Which of 11 crystals of two elements has a minimum direct gap of 1.48 eV, within 0.10 eV? We calculate the minimum direct gap for one candidate at a time, with MS2 in GPAW. Before these calculations we relax all structures with rev-vdW-DF2.

The table gives the known mean atomic mass of each candidate.

<table>
<tr><th>candidate</th><th>mean atomic mass (u)</th></tr>
<tr><td>BN (P6_3/mmc)</td><td>12.4</td></tr>
<tr><td>WTe2 (R3m)</td><td>146.3</td></tr>
<tr><td>GeS (wurtzite)</td><td>52.3</td></tr>
<tr><td>Ge5O6 (P2_1/c)</td><td>41.7</td></tr>
<tr><td>ZrSe2 (CdI2 type)</td><td>83.1</td></tr>
<tr><td>WS2 (P6_3/mmc)</td><td>82.7</td></tr>
<tr><td>WO2 (R3m)</td><td>71.9</td></tr>
<tr><td>BN (R3m)</td><td>12.4</td></tr>
<tr><td>GeS (Pnma)</td><td>52.3</td></tr>
<tr><td>AlN (P6_3/mmc)</td><td>20.5</td></tr>
<tr><td>GaN (P6_3/mmc)</td><td>41.9</td></tr>
</table>

Earlier data on crystals of two elements show a trend. Those with a higher mean atomic mass mostly have a smaller minimum direct gap. We let this trend guide the search. We start with GaN. The result is 1.78 eV. We need a lower value, so we move to a higher mean atomic mass. GeS (wurtzite) has 52.3 u and gives 1.48 eV. This is the crystal we are looking for, so the search ends.